## Picking one of the crystals that contain calcium by its effective hole mass

We look for a crystal with an effective hole mass of 0.392 mₑ, within 0.040 mₑ. There are 12 crystals that contain calcium to choose from. Each candidate is calculated on its own, with PBE in GPAW 26.7.0. Structure relaxation was a separate step. It used another method, PBEsol.

Earlier calculations give the minimum direct gap of each candidate. The table lists them.

| candidate | minimum direct gap (eV) |
|---|---|
| CaMg2BiP (P3m1) | 0.691 |
| BaCa2Ti3O9 (Cmmm) | 2.114 |
| CaScBiTe2Se2 (P2/m) | 0.833 |
| CaCS3 (R-3c) | 1.653 |
| CaTi2SnO6 (Pmm2) | 1.965 |
| CaPbS2 (R-3m) | 1.734 |
| Ca3HgO4 (P4/mmm) | 1.150 |
| CaSe (rock salt) | 2.968 |
| SrCaTi2O6 (Amm2) | 2.475 |
| CaSi6N8 (Imm2) | 3.576 |
| CaBe2P2 (P-3m1) | 1.453 |
| CaLuScTe2Se2 (P2/m) | 0.516 |

Among crystals that contain calcium, the effective hole mass is mostly larger where the minimum direct gap is larger. This is known from earlier results. We choose candidates with it in mind.

1. The search begins with CaTi2SnO6, which gives 1.214 mₑ.
2. The result is too high. Next comes a crystal with a smaller minimum direct gap. We take CaLuScTe2Se2 (0.516 eV) and get 0.266 mₑ.
3. A straight line through the last two results reaches the target at a minimum direct gap of about 0.709 eV. The nearest remaining candidate is CaMg2BiP, with 0.691 eV. We get 0.218 mₑ.
4. For CaMg2BiP, the value went the wrong way. The rule of thumb does not hold here. The minimum direct gap is not the only factor. The search goes on. Since the value lay below the target, the next candidate was Ca3HgO4, which has a larger minimum direct gap of 1.150 eV, and its calculation returned 0.605 mₑ.
5. The linear estimate for the minimum direct gap is about 0.897 eV. No crystal left matches it exactly. CaScBiTe2Se2 comes closest with 0.833 eV and gives 0.389 mₑ.

This matches the target of 0.392 mₑ. The search ends here.